So, for Ca6MgTl (R-3m): which biaxial strain in the (0001) plane brings its volume per atom to 36.403 Å³, to within 0.200 Å³? We'll work it out with r2SCAN, using VASP 6.6.1. We can only run it at -3, -1.5, 0, +1.5 and +3 %, so those are the settings to pick from.

At 0 %, the result is 34.503 Å³. The value so far is too low, and we know that stretching a crystal usually gives it more volume. That points us to +3 %, which gives 36.405 Å³. That lands inside the tolerance around the target of 36.403 Å³, so we stop.